Using r2SCAN in VASP, we calculate the minimum direct gap of 11 crystals that contain sulfur one at a time until one reaches 0.78 eV, within 0.07 eV. The structures come from an earlier relaxation with PBEsol. Our starting point is the mean atomic mass of each candidate, listed below.

| candidate | structure | mean atomic mass (u) |
|---|---|---|
| ZrHfSi2S8 | I-4m2 | 48.53 |
| MgZn2Se2S | Cmc2_1 | 57.51 |
| Cd5SeS4 | R3m | 76.93 |
| Cs2PbS3 | Cmcm | 94.87 |
| Mg6Te3Se2S | Pm | 59.89 |
| TiSO5 | Pnma | 22.85 |
| Cs2TiAg2S4 | P4_2/mcm | 73.07 |
| MgCd2S3 | I-4m2 | 57.55 |
| Zr2SN2 | P6_3/mmc | 48.50 |
| Ca2SO | P4/mmm | 32.05 |
| TiPbS3 | P4mm | 70.25 |

Among crystals that contain sulfur, a higher mean atomic mass mostly goes with a smaller minimum direct gap, according to earlier results. This guides our next pick.

We begin the search with TiPbS3 and obtain 0.93 eV.

The value is too high. Next comes Cd5SeS4, whose mean atomic mass of 76.93 u is higher, and it gives 1.22 eV.

Contrary to the rule of thumb, Cd5SeS4 takes us further from the target. Clearly, the mean atomic mass is not all that counts. We need a lower value, so we choose Cs2PbS3, with a higher mean atomic mass of 94.87 u. Its result is 0.79 eV.

This is the crystal we are looking for, so the search stops here.